For AlInO3 (Cc), which strain along [010] under uniaxial stress gives a minimum direct gap of 2.283 eV, within 0.004 eV? Each run is a PBE calculation in VASP 6.6.1. The set of possible settings is fixed. It consists of -1.5, 0, +1.5 and +3 %.

A first calculation at 0 % yields 2.263 eV.
A second run is needed to find the direction, since the value is too low. At +3 % it gives 2.200 eV.
Draw a straight line through the last two results. It meets the target at roughly -1.0 %. Next run: -1.5 %, giving 2.283 eV.
The tolerance is met. The search stops here.